### A search of crystals of three elements for a given minimum direct gap

The minimum direct gap is to be calculated with AM05 in Elk, one crystal at a time, until one of 12 crystals of three elements is found with a value of 3.222 eV, within 0.090 eV. All calculations start from structures that were relaxed earlier with r2SCAN.

For every candidate, the mean atomic mass is known in advance:

```
candidate,structure,mean atomic mass (u)
Ca2MgTe3,P-3m1,81.21
Ge3SnO8,P2/m,38.72
LaSeO,Cmce,77.96
KSnI3,cubic perovskite,107.70
NaAuBr2,R-3m,94.94
GaAlAs2,P3m1,61.64
Zn3BeS4,P3m1,41.67
MgHgTe2,R3m,120.02
RbSnI3,cubic perovskite,116.98
KNbO3,R3m,36.00
Ba2SeS,P4/mmm,96.42
Ca2MgSe3,P-3m1,56.90
```

Earlier results for crystals of three elements show that those with a higher mean atomic mass mostly have a smaller minimum direct gap. This guides the choice of the next candidate. Zn3BeS4 is calculated first, and its minimum direct gap is 2.609 eV. The result lies below the target, which points to a lower mean atomic mass. The next candidate is KNbO3, with 36.00 u, and it gives 3.210 eV. This value satisfies the tolerance, and the search among the crystals stops with this one.